Crystals that contain selenium: screening by density

Target: a density of 3.8 g/cm³ (within 0.1 g/cm³) among 11 crystals that contain selenium. Candidates are calculated one at a time with PET-MAD-S 1.6 using UPET.

The mean atomic mass is already known for each candidate:

```
candidate    structure  mean atomic mass (u)
MgCdSe2         P6_3mc                 73.66
Al4Cd2Se3S5         Cm                 52.14
Sn3Se2S          P-3m1                 91.02
ZnCd3Se4            Cm                 89.81
NbCu3Se4         P-43m                 74.93
Sn2SeS          Pmn2_1                 87.11
Mg10TeSe8S          Cm                 51.72
Ag3AsSe4        Pmn2_1                 89.30
Zn3Cd2TeSe4       Imm2                 86.44
Ge3SnSe8           P-4                 80.70
Al3InHg2Se8         C2                 87.77
```

The candidates are crystals that contain selenium. Earlier results for crystals that contain selenium indicate that a higher mean atomic mass mostly comes with a higher density, and this guides which candidate is tried.

A first calculation for Al3InHg2Se8 yields 5.4 g/cm³. Too high: the search moves to a lower mean atomic mass, choosing Al4Cd2Se3S5 (52.14 u). The result is 4.2 g/cm³. The result exceeds the target. Next is Mg10TeSe8S, whose mean atomic mass is lower at 51.72 u, and it gives 3.2 g/cm³. No untried candidate has a mean atomic mass between 51.72 u and 52.14 u, the interval indicated by the search rule and the results obtained. The search stopped after three runs. Closest value: 4.2 g/cm³, for Al4Cd2Se3S5.